**The density of Mg3As2 (Pn-3m) as a function of share of Mg replaced by Cd: work so far**

Using rev-vdW-DF2 in CP2K, we search for the share of Mg replaced by Cd that brings the density of Mg3As2 (Pn-3m) to 5.5 g/cm³, accepting any result within 0.2 g/cm³. We can run the calculation at 0, 50, 83.3 and 100 %, but not at settings between these values.

Our first calculation was done at 100 %. It gives 6.0 g/cm³. The first run already used the setting at the end of the range, and its value came out too high. Only settings on one side remain, so the next run used 83.3 %, which gave 5.5 g/cm³. That meets the target of 5.5 g/cm³ within the tolerance, which ends the search after two runs.